The volume per atom of Ca2ZnO3 (Immm) is to reach 13.257 Å³, within 0.030 Å³, by a suitable choice of biaxial strain in the (001) plane. Calculations with PET-OMat-S in UPET 0.3.1 find it. The search is restricted to 0, +1.2, +2.4 and +3.6 %, since no other settings can be run.

Run 1, at 0 %, gives 12.809 Å³. So far the result is too low, and stretching a crystal usually gives it more volume. This points to +2.4 %, which gives 13.247 Å³. The result meets the target 13.257 Å³ within the tolerance, so no further run is needed.